The mean nearest-neighbour distance of PbO (single layer) is to be brought to 2.3759 Å, within 0.0010 Å, by choosing the biaxial strain in its plane. Calculations use PBE in CP2K. Only the settings 0, +0.75, +1.5 and +3 % are available for calculation.

The first run, at 0 %, gives 2.3624 Å. The search has so far given a value that is too low. We used the fact that stretching a crystal usually moves its atoms apart to choose the next setting. That setting is +0.75 %. The result is 2.3690 Å. A straight line through the last two runs reaches the target at about +1.53 %. The nearest available setting is +1.5 %, which gives 2.3761 Å. This is within the tolerance. The search is complete.